## The electron affinity of CdHgS2 (R3m) as a function of thickness of a film with (11-20) faces

Using PBE0@PBE in GPAW, we search for the thickness of a film with (11-20) faces that gives CdHgS2 (R3m) an electron affinity of 3.9 eV, within 0.1 eV. The calculations start from structures that had already been relaxed with PBE. The settings available for the runs were 4.2, 6.3, 8.4 and 10.5 Å, and no others.

The first run, at 4.2 Å, gives 3.6 eV.

Our first run used the outermost setting there is, and the value it gave is too low. That leaves just one side to explore, so we move on to 6.3 Å, which yields 3.9 eV.

Since the result now agrees with the target within the tolerance, no further runs are needed.